Search over biaxial strain in the (11-20) plane for a target volume per atom of Pb2TeS (R-3m)

Runs with PET-OMAD-S in UPET were carried out on Pb2TeS (R-3m) to find the biaxial strain in the (11-20) plane that gives a volume per atom of 29.355 Å³, within 0.030 Å³. The runs are limited to -0.5, 0, +0.5 and +1 %, and no other settings can be calculated.

A first run was made at 0 %, giving 29.424 Å³. Because stretching a crystal usually gives it more volume, a value that is too high indicates on which side the next setting should lie. The run is therefore made with −0.5 %. It gives 29.257 Å³. With 0 %, the closest result of 29.424 Å³ is obtained, but it is not within the tolerance. The target of 29.355 Å³ is enclosed by the results for the neighbouring settings −0.5 % and 0 %. If a straight line is drawn between these two results, the target is reached at about −0.21 %.